Calculations with PBE in GPAW 26.7.0 serve to find the biaxial strain in the (010) plane that brings the in-plane stress of WMo2Si6 (C222) to 3.7 GPa, to within 0.7 GPa. Calculations are available only at -1.5, -0.75, +0.75 and +1.5 %, so the answer must be chosen from these settings.

At −1.5 %, the starting point, the result is −7.8 GPa. Because more stretching needs more tensile stress, a value that is too low calls for a move to +0.75 %. That setting gives 3.6 GPa. This agrees with the target of 3.7 GPa within the tolerance, so the search ends after two runs.